At which pressure does the lattice parameter a of MgSiO3 (Cmcm) come to 2.6647 Å, within 0.0007 Å? We answer this with HSE06 runs in VASP. We can run the calculations only at 0, 1.5, 3 and 4.5 GPa.

First run at 0 GPa: 2.6793 Å. We know that pressure usually shortens the lattice parameters. With the value too high, the next setting is 3 GPa, and it returns 2.6693 Å.

From the last two runs a straight line gives roughly 4.4 GPa. We take 4.5 GPa as the nearest setting. Result: 2.6646 Å. This is within the tolerance, so the search stops here.